You vary the share of Au replaced by Pd for Au (fcc) until its volume per atom comes to 17.25 Å³ within 0.10 Å³. The calculations run in VASP with PBE. You can run the calculation only at 0, 25, 50, 75 and 100 %.

The search begins at 100 %, which gives 15.29 Å³.

The first value is too low, and the setting behind it already lies at the edge of the range. The remaining candidates all lie on one side, and 50 % comes next. It yields 16.55 Å³.

A straight line through the last two runs reaches the target at about 22 %. The nearest available setting is 25 %, which gives 17.24 Å³.

That meets the target within the tolerance. The search ends here, after three runs.

The following table gathers the runs described above, in the order in which they ran.

```
share replaced (%)	volume per atom (Å³)
100	15.29
50	16.55
25	17.24
```